The density of TaNb3Co12 (Pmm2) as a function of strain along [010] under uniaxial stress

The aim is to find the strain along [010] under uniaxial stress that brings the density of TaNb3Co12 (Pmm2) to 10.59 g/cm³, to within 0.01 g/cm³. Calculations use PBEsol in GPAW. Any run has to use one of -3.6, -2.4, -1.2 and 0 %.

A first run at 0 % returns 10.46 g/cm³. The value so far is too low. Since stretching a crystal usually lowers its density, the next run uses -1.2 %, which gives 10.51 g/cm³. The linear estimate from the last two runs is about -3.1 %. At -3.6 %, the nearest setting available, the result is 10.63 g/cm³. Next, a linear estimate: about -2.8 %. The nearest available setting is -2.4 %, and it gives 10.57 g/cm³. Neither -3.6 % nor -2.4 %, which are neighbours among the available settings, gives a result within the tolerance, although 10.59 g/cm³ lies between the two. Of these, -2.4 % is closer, with 10.57 g/cm³. A linear estimate places the target near -2.8 %.